What share of N replaced by P gives Zr3HfN4 (Cmmm) a lattice parameter a of 6.4246 Å, within 0.0200 Å? PBEsol calculations in VASP provide the answer. Calculations are available only at 0, 6.25, 12.5 and 25 %.

The first result, at 25 %, is 6.7439 Å.
At the first setting, which lies at one end of those available, the value is too high. It follows that the next candidate is 6.25 %. This run gives 6.4939 Å.
A straight line through the last two runs reaches the target at about 1.1 %. The nearest available setting, 0 %, gives 6.4214 Å.
That is close enough to 6.4246 Å. The search needed three runs in all.

The complete set of runs, in chronological order, is given in the table.

```
share replaced (%)   a (Å)
25                  6.7439
6.25                6.4939
0                   6.4214
```